**A worked example: the lattice thermal conductivity at 300 K of GaN (wurtzite) as a function of the biaxial strain in the (0001) plane**

Using PBEsol in VASP, we will search for the biaxial strain in the (0001) plane at which the lattice thermal conductivity at 300 K of GaN (wurtzite) comes to 249.3 W/(m K), allowing a deviation of 2.0 W/(m K). You cannot pick any value you like here. Runs are possible at -2.25, -1.5, -0.75 and 0 %, and at no other settings.

To begin, a run at 0 % yields 216.0 W/(m K).

Because we started at an extreme setting and the result was too low, there is only one direction left to go. Next comes −0.75 %, which gives 233.9 W/(m K).

From the last two runs, a linear estimate puts the target at roughly −1.40 %. We take −1.5 %, the nearest available setting, and obtain 249.7 W/(m K).

This result is close enough to the target of 249.3 W/(m K), and the search stops here after three runs.